# Finding a crystal with a set mean nearest-neighbour distance among crystals of four elements

The question was which of 9 crystals of four elements has a mean nearest-neighbour distance of 2.1895 Å, within 0.0300 Å. We calculated the mean nearest-neighbour distance for one candidate at a time with r2SCAN+rVV10 in the unnamed code. Each candidate's mean atomic mass was available before the search:

| candidate | structure | mean atomic mass (u) |
|---|---|---|
| CdBiClO2 | Cmcm | 77.8 |
| Al2In4Sb5P | P3m1 | 96.1 |
| Y2ZnNiO6 | R-3 | 39.8 |
| TiVCN | R3m | 31.2 |
| Ni7Cu4PdSn4 | Pmmm | 77.9 |
| Y2ZrSiO7 | Cm | 37.2 |
| AlGaSbAs | R3m | 73.3 |
| SrCaNCl | R3m | 44.3 |
| SnGeSiC | R3m | 57.9 |

Earlier results had shown that, for crystals of four elements, the mean atomic mass and mean nearest-neighbour distance mostly rise together, a higher mean atomic mass going with a larger mean nearest-neighbour distance. This informed the choice.

The first candidate was Y2ZnNiO6, and its mean nearest-neighbour distance came out as 1.9501 Å. The value was below the target. We moved to a higher mean atomic mass and took SnGeSiC (57.9 u), which gave 2.1290 Å. Too low. The next candidate, AlGaSbAs, had a higher mean atomic mass of 73.3 u and came out at 2.5029 Å. After three runs, the search was stopped. The earlier results and the search rule pointed to a mean atomic mass between 57.9 u and 73.3 u for a target of 2.1895 Å. No untried candidate lay in that interval, and the nearest value found was 2.1290 Å, for SnGeSiC.